Target band gap for GeSe2 (single layer): scan of biaxial strain in its plane

Sought: the biaxial strain in its plane at which GeSe2 (single layer) has a band gap of 0.351 eV, within 0.007 eV. Calculations with r2SCAN in GPAW 26.7.0. Only the settings 0, +0.8, +1.6 and +3.2 % are available for runs.

First run at 0 % gives 0.209 eV. With the value from the extreme setting too low, the search moves inward to +1.6 %, which gives 0.285 eV.

A straight line through the last two runs reaches the target at about +2.99 %. The nearest available setting, +3.2 %, gives 0.353 eV. The search is complete after three runs, as this result lies within tolerance.